Using GPAW 26.7.0 with PBEsol, we search for the share of Se replaced by Te at which the formation energy of GeSn2Se6 (single layer) comes to -0.25 eV/atom within 0.01 eV/atom. The calculations are limited to a fixed set of settings, namely 0, 16.7, 66.7, 83.3 and 100 %.

At 66.7 %, the starting point, the result is -0.07 eV/atom.

The result lies above the target. To learn which way to go, we add a run at 0 %, which gives -0.26 eV/atom.

That does it. The run at 0 % gives -0.26 eV/atom, which meets the target after two runs.